# Screening films that contain tellurium by ionisation energy

Among 9 films that contain tellurium, we look for an ionisation energy of 5.3 eV within 0.1 eV, computing each candidate with PBEsol in VASP.

The table below lists the mean nearest-neighbour distance of each candidate from earlier calculations.

```
candidate	crystal structure	film	mean nearest-neighbour distance (Å)
MgCd2Te2Se(010)	Cm	4.5 Å	2.614
Zn5TeSe2S2(11-20)	R3m	7.9 Å	2.352
MgTe(10-10)	wurtzite	11.9 Å	2.740
CdTe(110)	zinc blende	11.5 Å	2.777
SnPbTeS(11-20)	R3m	4.3 Å	2.718
Zn2TeSe(11-20)	P3m1	6.2 Å	2.443
Pb3TeSe2(001)	Immm	13.2 Å	2.930
SnPb2TeSe2(010)	Imm2	9.3 Å	2.944
Zn2HgTe3(11-20)	P3m1	4.4 Å	2.595
```

Among films that contain tellurium, a larger mean nearest-neighbour distance has mostly gone together with a lower ionisation energy in earlier results, and the search makes use of this.

1. The first candidate is SnPbTeS(11-20), and its ionisation energy comes out as 4.7 eV.
2. This is too low, so we take a crystal with a smaller mean nearest-neighbour distance next: Zn2TeSe(11-20), whose mean nearest-neighbour distance is 2.443 Å. It gives 5.7 eV.
3. A straight line through the two latest results points to a mean nearest-neighbour distance near 2.553 Å. Of the candidates left, Zn2HgTe3(11-20) (2.595 Å) fits best. It gives 5.3 eV.

This crystal is the one the search looks for, and the search ends after three runs.